Among 9 crystals of space group C2/m that contain sulfur, the goal is a longitudinal speed of sound of 6.24 km/s, within 0.10 km/s. Candidates are calculated individually with PET-OMAD-S using UPET. Earlier calculations give the mean nearest-neighbour distance for every candidate, listed below.

```
candidate,mean nearest-neighbour distance (Å)
Ge4Te2SeS,2.775
Sc6As2S,2.609
Cd4TeSe2S,2.759
Na2Ag4S3,2.561
Pb4Te2SeS,3.049
Sn4Te2SeS,2.970
AlGaS3,2.293
MgCuS2,2.356
Ge4SnSe4S,2.736
```

To choose the next candidate, it helps that for crystals of space group C2/m that contain sulfur a larger mean nearest-neighbour distance has mostly gone with a lower longitudinal speed of sound in earlier results.

I started with Ge4SnSe4S, whose longitudinal speed of sound comes out as 4.15 km/s.

Too low, so the next choice is AlGaS3, whose mean nearest-neighbour distance is smaller at 2.293 Å. The result is 6.21 km/s.

That is within tolerance, so this crystal is the answer to the search.